Search for a target elastic constant C44 among crystals that contain lead

The aim was to find which of 12 crystals that contain lead has an elastic constant C44 of 45.78 GPa, within 3.00 GPa. Candidates were calculated one after another using r2SCAN in the unnamed plane-wave code. Earlier calculations provide the volume per atom for every candidate. These values are given in the following table.

| candidate | volume per atom (Å³) |
|---|---|
| IrPb (NiAs type) | 21.01 |
| GeSnPb4 (P3m1) | 37.53 |
| PdPb (NiAs type) | 22.02 |
| HfPbO3 (cubic perovskite) | 14.11 |
| RbPbI3 (cubic perovskite) | 50.84 |
| Sn3PbSe4 (Pm-3m) | 27.77 |
| GePb4C3 (P-43m) | 21.75 |
| PbTiO3 (cubic perovskite) | 12.19 |
| PbS (rock salt) | 26.65 |
| GePb4Te5 (R-3m) | 33.16 |
| PbTe (rock salt) | 34.87 |
| PbSe (rock salt) | 29.47 |

Earlier results for crystals that contain lead show that those with a larger volume per atom mostly have a lower elastic constant C44. This trend guides the choice of candidates.

1. We started with PbS, which gave 20.34 GPa.
2. Since the value was below the target, we chose a crystal with a smaller volume per atom. The choice was IrPb, at 21.01 Å³, which gave 82.58 GPa.
3. From the last two results, a linear estimate puts the target at a volume per atom of roughly 24.34 Å³. Among those left, PdPb is nearest with 22.02 Å³. It yielded 40.32 GPa.
4. The value was too low. The next candidate, GePb4C3, has a smaller volume per atom of 21.75 Å³, and it gave 45.91 GPa.

It is therefore the crystal that was looked for. The search required four runs.